This entry tracks the search for the pressure that brings the lattice parameter c of ZrIr2MoSi2 (Pmc2_1) to 6.3065 Å, within 0.0060 Å, using CHGNet 0.3.0 calculations in the chgnet package. Keep in mind that results exist only at 0, 2, 4 and 8 GPa.

Starting at 2 GPa, we get 6.3368 Å. So far the result is too high. We know that pressure usually shortens the lattice parameters, so the search moves to 4 GPa. That run gives 6.3101 Å. This is close enough to the target of 6.3065 Å, and the search ends after two runs.